Selection of silicon vacancies in crystals that contain carbon by defect formation energy

Question: which of 13 silicon vacancies in crystals that contain carbon has a defect formation energy of 3.10 eV, within 0.40 eV? Method: PBEsol in VASP 6.6.1, one candidate per run. Below is the outward shift of the neighbours for every candidate. These values were calculated earlier.

| candidate | crystal structure | defect | mean outward shift of neighbours (Å) |
|---|---|---|---|
| Si15C | Amm2 | Si vacancy (site 8 of 11), cell of 31 atoms | 0.17 |
| Si4GeSnC4 | R3m | Si vacancy (site 3 of 4), cell of 29 atoms | 0.00 |
| Si4SnC | Imm2 | Si vacancy (site 2 of 4), cell of 29 atoms | -0.36 |
| Hf2Si3C5 | P3m1 | Si vacancy (site 3 of 3), cell of 29 atoms | 0.31 |
| Si3C | P3m1 | Si vacancy (site 1 of 9), cell of 35 atoms | -0.54 |
| Si5CN8 | I-4 | Si vacancy (site 2 of 2), cell of 55 atoms | 0.00 |
| Si5GeC4 | Cm | Si vacancy (site 5 of 5), cell of 29 atoms | 0.00 |
| Si7Ge6C | R3m | Si vacancy (site 3 of 7), cell of 41 atoms | 0.45 |
| WMoSiC | P3m1 | Si vacancy, cell of 35 atoms | 0.00 |
| Si4SnC5 | P3m1 | Si vacancy (site 4 of 4), cell of 29 atoms | 0.25 |
| TaSiC2 | R3m | Si vacancy, cell of 27 atoms | 0.34 |
| Si5GeSnC5 | Cm | Si vacancy (site 2 of 5), cell of 35 atoms | 0.34 |
| SiSn3C4 | P-43m | Si vacancy, cell of 31 atoms | 0.40 |

For silicon vacancies in crystals that contain carbon, the outward shift of the neighbours and the defect formation energy mostly rise together. Earlier results show this. The choice of the next candidate follows it.

Starting with the Si vacancy in Si5GeC4 gives 0.28 eV. This is too low. A crystal with a larger outward shift of the neighbours is next: the Si vacancy in Si4SnC5, with 0.25 Å. It gives 7.75 eV. A straight line through the last two results puts the target at an outward shift of the neighbours of about 0.09 Å. Of the candidates left, the Si vacancy in Si15C comes nearest, with 0.17 Å. It gives 3.00 eV. The crystal meets the target. No further candidates are needed.